### Search over strain along [1-100] under uniaxial stress for a target band gap of Ge3N4 (P6_3/m)

Calculations with PBE in SIESTA 5.4.2 are used to find the strain along [1-100] under uniaxial stress at which the band gap of Ge3N4 (P6_3/m) comes to 1.412 eV, within 0.008 eV. Runs are possible at 0, +0.75, +1.5 and +2.25 % and at no other settings.

A first run was made at 0 %, giving 1.578 eV. As the value from the first run, made at the edge of the available settings, was too high, only settings on one side are left to be considered. The run with +1.5 % gives 1.477 eV. The linear estimate based on the last two runs is about +2.47 %. Since +2.25 % is the nearest available setting, it was chosen, giving 1.417 eV. The tolerance is met, so the search is ended here.